# Which of the crystals of space group P4/mmm has the elastic constant C13 we want

Calculations with PET-OMat-S in UPET, made one candidate at a time, are used to find which of 11 crystals of space group P4/mmm reaches an elastic constant C13 of 83.71 GPa, within 7.00 GPa. The formation energy of every candidate is known from earlier calculations and is listed here.

| candidate | formation energy (eV/atom) |
|---|---|
| NbRu | -0.157 |
| PbSnS2 | -0.483 |
| Co2NiIrGe4 | -0.016 |
| TiAl2Mo | -0.221 |
| MnFe2CoPt2 | -0.191 |
| Mg6AgAu | -0.222 |
| NiW | 0.075 |
| TiAl2Ag | -0.304 |
| LaVN2 | -0.553 |
| BaNa2BrN | -0.700 |
| HfRuN2 | -0.667 |

Previous results for crystals of space group P4/mmm suggest a useful rule: where the formation energy is higher, the elastic constant C13 is mostly higher too. The search makes use of this. The first candidate is BaNa2BrN, with an elastic constant C13 of 12.40 GPa. The result falls short, pointing to a crystal with a higher formation energy. We take PbSnS2, at -0.483 eV/atom, and obtain 18.70 GPa. The last result is too low. Going to a higher formation energy means TiAl2Mo, with -0.221 eV/atom, and its result is 106.27 GPa. From the last two results, the linear estimate is a formation energy of about -0.288 eV/atom. TiAl2Ag comes nearest among those not yet tried, with -0.304 eV/atom, and gives 79.99 GPa. With that result, the search has found its crystal, after four runs.